The question is which biaxial strain in the (001) plane gives GeSnO4 (Cmmm) a volume per atom of 10.95 Å³, within 0.03 Å³. It was answered by calculations with PBEsol in VASP. Calculations are available only at the following settings: -2, -1, 0, +1 and +2 %.

A first calculation at 0 % yields 10.79 Å³. The value so far is too low. Since stretching a crystal usually gives it more volume, the next setting to try is +2 %, which gives 11.09 Å³.

From the last two runs, a linear estimate places the target at about +1.1 %. At +1 %, the closest available setting, the result is 10.94 Å³. The search is finished: the result lies within the tolerance, reached in three runs.